The task is to find, among 13 crystals that contain cadmium, a crystal with a formation energy of -1.81 eV/atom, within 0.09 eV/atom. Candidates are calculated one at a time with PBE in GPAW.

Each candidate is listed below with its mean atomic mass, which is already known.

\begin{tabular}{lr}
\hline
candidate & mean atomic mass (u) \\
\hline
Cd4TeSe3 (P3m1) & 101.77 \\
Cd4Cu7Ag (Amm2) & 83.53 \\
Mg9Zn2CdO12 (C2/m) & 27.25 \\
ZnCdTe2 (R-3m) & 108.25 \\
MgCd3 (P-6m2) & 90.38 \\
Ba2SrCdFe2O6 (C2/m) & 56.86 \\
ZnCd2Ag4Pd (R-3m) & 103.51 \\
ZnCdFeNi (Pmm2) & 73.08 \\
Ti2MnCdO6 (R3) & 35.91 \\
ZnCdSeS (I2\_12\_12\_1) & 72.21 \\
CdSnBiP (R3m) & 117.77 \\
Cd4TeSeS2 (P3m1) & 90.04 \\
Cd2SnTe2Se (Imm2) & 112.95 \\
\hline
\end{tabular}

Earlier results for crystals that contain cadmium show that a higher mean atomic mass mostly comes with a higher formation energy. This trend guides the choice of candidates.

1. The first candidate is ZnCdTe2, with a calculated formation energy of -0.21 eV/atom.
2. Since the value exceeds the target, a crystal with a lower mean atomic mass is chosen next. This is Ba2SrCdFe2O6, at 56.86 u, which gives -1.79 eV/atom.

This lies inside the tolerance, which identifies this crystal as the one sought.